For Co2PBr (P-6m2), the biaxial strain in the (0001) plane was sought at which the volume per atom equals 13.67 Å³ to within 0.01 Å³, using SIESTA 5.4.2 with PBEsol. No settings other than -1.5, -1, -0.5 and 0 % are accessible in the calculations.

An initial calculation at 0 % resulted in 13.91 Å³. It is known that stretching a crystal usually gives it more volume. Because the current value is too high, -1 % was chosen next, and it yielded 13.75 Å³. Joining the last two results by a straight line puts the target at roughly -1.50 %. At -1.5 %, the nearest available setting, the result was 13.67 Å³. This is within the tolerance of the target, and the search was ended after three runs.

All runs described above are listed in the following table in the order in which they were carried out.

```
strain (%)  volume per atom (Å³)
0                          13.91
-1                         13.75
-1.5                       13.67
```